### Shear strain between [110] and [001] as a handle on the Fermi velocity of Rh (fcc)

I looked for the shear strain between [110] and [001] that brings the Fermi velocity of Rh (fcc) to 6.19 ×10⁵ m/s, within 0.01 ×10⁵ m/s, using PBEsol in VASP 6.6.1. We can only run at 0, +2.25, +4.5 and +6.75 %, which means the closest match among those is the best we can report.

The first run, at 0 %, gives 6.24 ×10⁵ m/s. That first value was too high, and because it came from the setting at the edge of the range, there's just one direction left to try. +2.25 % came next and gave 6.19 ×10⁵ m/s. This one is inside the tolerance, which ends the search.